Searching crystals that contain germanium for one with the wanted degree of spin polarisation near the Fermi level

Among 15 crystals that contain germanium, the aim was to find one whose degree of spin polarisation near the Fermi level is 75 %, give or take 3 %. Each candidate was calculated in turn with LDA, using FLEUR. Bear in mind that the structures were relaxed with a different method, PBEsol, before these runs. For guidance, the table below gives the known mean atomic mass of each candidate.

| candidate | structure | mean atomic mass (u) |
|---|---|---|
| Mn2CoIrGe2 | P-6m2 | 84 |
| CrCoGe | P6_3/mmc | 61 |
| VAl2Ge | P4/mmm | 44 |
| CrCo2Ge | Heusler | 61 |
| Mn3Ge | Cu3Au type | 59 |
| CoPdGe | P6_3/mmc | 79 |
| MnFeAgGe | F-43m | 73 |
| MnAlGe | P4/nmm | 52 |
| Li2CoGeO4 | P2/m | 26 |
| MnCoGe2 | C2/m | 65 |
| MnCoRhGe | F-43m | 72 |
| MnNiAgGe | F-43m | 74 |
| MnAgPtGe | F-43m | 108 |
| MnCoMo2Ge2 | P3m1 | 75 |
| Mn2ZnCoGe2 | P-6m2 | 63 |

Earlier results for crystals that contain germanium show that those with a higher mean atomic mass mostly have a lower degree of spin polarisation near the Fermi level, and I used that to guide the choice.

I started with CrCoGe, which came out at 37 %.

With the result too low, I turned to VAl2Ge, which has a lower mean atomic mass (44 u), and obtained 16 %.

The value for VAl2Ge moved away from the target rather than towards it, a sign that the mean atomic mass alone doesn't decide things. Since the result is below the target, I picked Li2CoGeO4, whose mean atomic mass is lower, at 26 u. It came out at 75 %.

So this is the crystal in question, and the search ended after three runs.